Screening crystals that contain calcium for one particular effective hole mass

Which of 9 crystals that contain calcium has an effective hole mass of 1.3 mₑ, within 0.1 mₑ? The effective hole mass is calculated with r2SCAN in VASP 6.6.1, one candidate at a time. The geometries used here were relaxed in advance with PBEsol. Previous work has computed the band gap for each candidate. The table collects these values.

```
candidate           band gap (eV)
Ca4SbPO (I4mm)               1.49
CaTe (rock salt)             1.84
CaPb3Se4 (Pm-3m)             0.58
CaMg2BiP (P3m1)              0.96
CaTa2O6 (P4_2/mnm)           3.11
Ca3ZrTi2O9 (P-3m1)           2.78
Ca2CdC3N6 (C2/m)             3.43
Ca4SO3 (Pm-3m)               3.36
Ca2SeSO2 (R3m)               0.33
```

Among crystals that contain calcium, a larger band gap usually goes with a larger effective hole mass. The search uses this as a guide.

We start with CaPb3Se4. The calculation gives 0.1 mₑ. This is below the target. A candidate with a larger band gap should help, and Ca3ZrTi2O9 has one, at 2.78 eV. Its result is 1.3 mₑ. That result is close enough to the target of 1.3 mₑ. The search ends with this crystal.